Among 15 films with (110) faces, which one has an electron affinity of 3.057 eV, to within 0.100 eV? Candidates are calculated one after the other with r2SCAN in the unnamed code. For all candidates, the band gap has already been calculated. The values are collected below.

```
candidate        crystal structure                    film  band gap (eV)
YSc2N3(110)                 I4/mmm                   6.9 Å           0.53
BeSe(110)              zinc blende                  14.6 Å           2.88
Bi2SeO6(110)                  Ccce                  10.7 Å           3.21
Ba2YNbO6(110)                Fm-3m                   9.0 Å           2.74
NiMoO4(110)                   Cmcm                   9.4 Å           1.14
K2NaAlF6(110)                Fm-3m                   5.7 Å           6.33
InAgSe2(110)                 I-42d                   6.6 Å           1.75
SiGe(110)              zinc blende         5.9 Å, H-capped           1.78
MgSiP2(110)                  I-42d                   4.1 Å           1.68
Cs2YAgF6(110)                Fm-3m                  10.0 Å           3.09
Sn3TeSe3S2(110)                  –  8 Å, Te at the surface           0.64
In2GeTe(110)                 I-42d                   6.8 Å           0.62
ThSiO4(110)               I4_1/amd                   5.0 Å           4.37
WSiO4(110)                  I4_1md                   8.7 Å           0.65
SrCl2(110)                fluorite                   7.3 Å           5.10
```

For films with (110) faces, previous results indicate that the electron affinity is mostly smaller where the band gap is larger. The next candidate is chosen on this basis. In2GeTe(110) is taken as the first candidate. The calculated electron affinity is 4.236 eV. As the result is too high, a candidate with a larger band gap is taken next. For Ba2YNbO6(110) (2.74 eV), the calculation gives 2.760 eV. A straight line through the last two results places the target at a band gap of about 2.31 eV. Of the remaining candidates, SiGe(110) comes closest, at 1.78 eV, and gives 3.058 eV. This is the crystal that was sought, and the search concludes here.